This study identifies, by calculation, the pressure required for the band gap of AlAs (zinc blende) to equal 1.787 eV within 0.008 eV. All runs use r2SCAN as implemented in VASP. No settings other than 0, 2, 4 and 8 GPa were included in the calculations.

At 0 GPa, the first run returns 1.805 eV. With the extreme setting yielding an excessive value in the first run, the remaining candidates all lie on a single side. The subsequent calculation at 2 GPa returns 1.766 eV. No admissible setting is found: 0 GPa and 2 GPa are neighbouring settings whose results bracket 1.787 eV, but neither lies within the tolerance. The nearest result, 1.805 eV, is obtained with 0 GPa, and a straight line between the two results reaches the target at about 0.9 GPa.